Using the unnamed code with r2SCAN, we go through 13 crystals of three elements, one at a time, to find a mean nearest-neighbour distance of 1.942 Å within 0.050 Å. The table below gives the known mean atomic mass of each candidate.

```
candidate           mean atomic mass (u)
ZrGeO4 (I-4m2)                        38
YCN (C2/m)                            38
RbFeCl3 (P6_3/mmc)                    50
Ta2Al5Pt (P4/mmm)                     86
CuGeO2 (P4/nmm)                       42
Y3Sb2S (P-3m1)                        90
Ti3NbMn4 (Fmmm)                       57
NaMgBi (P4/nmm)                       85
Si3SnO8 (Pmmm)                        28
LuAgSn (P-62m)                       134
TiAl4W (Amm2)                         57
Si3Ge3Sn2 (Pm)                        67
Mg2TeS (Cm)                           52
```

In earlier results for crystals of three elements, mean atomic mass and mean nearest-neighbour distance mostly rise together: a higher mean atomic mass tends to mean a larger mean nearest-neighbour distance.

The search begins with LuAgSn, which gives 2.899 Å. With the result above the target, the next choice is Si3Ge3Sn2, which has a lower mean atomic mass of 67 u. Its result is 2.456 Å. Since the result is above the target, we pick a crystal with a lower mean atomic mass, namely ZrGeO4 (38 u). It gives 1.923 Å. That meets the target of 1.942 Å, and this crystal is the one we were after.